The aim was to find the biaxial strain in the (001) plane that brings the volume per atom of Sr2ZrRuO6 (I4/m) to 13.476 Å³, within 0.040 Å³. I calculated it with MACE-MPA-0 in MACE 0.3.16. I can only run the calculation at the following settings: -4.5, -3, -1.5 and 0 %.

The first run, at -3 %, gives 12.974 Å³. The current value is too low. From physics, stretching a crystal usually gives it more volume. The next setting is therefore -1.5 %, and there the value is 13.224 Å³.

Taking the last two runs and joining them by a straight line gives about 0.0 % for the target. Running 0 %, the closest available, gives 13.479 Å³. I accepted this value, since it lies within the tolerance, and made no further runs.